At which biaxial strain in the (001) plane does the in-plane stress of GeSnC14 (P-4m2) come to −6.8 GPa, within 0.7 GPa? The search answers this with RPBE+D3 calculations in VASP. Calculations are available only at -1, -0.5, +0.5 and +1 %.

A first calculation at +0.5 % yields 3.2 GPa.

A result that is too high calls for a change of setting. The change is chosen because more stretching needs more tensile stress. −1 % is taken next. It yields −6.7 GPa.

The tolerance is met. The search took two runs in total.